Search among 9 crystals of space group P-6m2 for an effective electron mass of 0.65 mₑ, within 0.03 mₑ. Each effective electron mass is calculated separately, with PBEsol in GPAW. From earlier calculations, the minimum direct gap is known for every candidate. It is listed below.

\begin{tabular}{lr}
\hline
candidate & minimum direct gap (eV) \\
\hline
Mg3Te2Se & 1.07 \\
Mg4As2Se & 0.65 \\
LuY2ScO6 & 3.22 \\
SiGeO4 & 3.85 \\
KCdCO3F & 1.96 \\
CsSr2AsCl2 & 0.47 \\
Mg2PCl & 1.15 \\
La2LuScO6 & 3.35 \\
La2ScAlO6 & 3.33 \\
\hline
\end{tabular}

The choice rests on earlier results for crystals of space group P-6m2. In these, the minimum direct gap and the effective electron mass mostly rise together. La2ScAlO6 is calculated first. It gives 1.01 mₑ. The last result is too high. So a crystal with a smaller minimum direct gap is next: KCdCO3F, with 1.96 eV. It gives 0.41 mₑ. Too low. Next comes a crystal with a larger minimum direct gap, LuY2ScO6 (3.22 eV). Result: 0.93 mₑ. After three runs, no crystal was found. The wanted crystal should have a minimum direct gap from 1.96 eV to 3.22 eV. This follows from the results and from the rule that guided the search. None of the remaining candidates falls in that window. The nearest value came from KCdCO3F: 0.41 mₑ.